Screening of crystals of space group Amm2 that contain oxygen by Young's modulus

A search was made among 11 crystals of space group Amm2 that contain oxygen for a Young's modulus of 195.5 GPa, within 4.0 GPa, with each candidate calculated in turn using MACE-MPA-0 in MACE 0.3.16. Earlier calculations had already provided the formation energy for each candidate, as shown below.

```
candidate   formation energy (eV/atom)
ZnBe3O4                        -2.4322
Mg3CdO4                        -2.3144
SrSc4PbO8                      -3.1769
Li8SiGeO8                      -2.2874
ScNbGe2O6                      -2.3250
Sr2HfTiO6                      -3.4025
Sr2ZrTiO6                      -3.3066
BaSiO3                         -2.8106
CaMgTi4O8                      -3.0186
NbInPb2O6                      -1.9025
Hf4ZnCdO10                     -3.0907
```

The choice of candidates was guided by earlier results for crystals of space group Amm2 that contain oxygen, in which the Young's modulus was mostly lower where the formation energy was higher.

For Mg3CdO4, the first candidate, the calculated Young's modulus was 83.2 GPa. The value lay below the target, so the search moved to a lower formation energy. For Sr2ZrTiO6, with -3.3066 eV/atom, the calculation gave 124.2 GPa. As the value fell short of the target, the next candidate was Sr2HfTiO6, whose formation energy was lower at -3.4025 eV/atom. The result was 197.4 GPa. The crystal that met the target was Sr2HfTiO6, with 197.4 GPa, found after three runs.